The task is to find the strain along [100] under uniaxial stress that brings the band gap of AlB5P6 (Cm) to 1.263 eV. A deviation of up to 0.002 eV is accepted. We use r2SCAN in VASP 6.6.1. The crystal structures had been relaxed with PBE before these calculations. The available settings are -1.6, -0.8, 0, +0.8 and +1.6 %. No others can be used.

A first run at −1.6 % gives 1.010 eV. The search started from an extreme setting. That run gave a value that was too low. All remaining settings therefore lie on one side. The next choice was 0 %, which gave 1.198 eV. The last two runs suggest, on a straight line, about +0.55 %. So the next run is at +0.8 %, the nearest setting. It gives 1.262 eV. This is within the tolerance, and the search ends.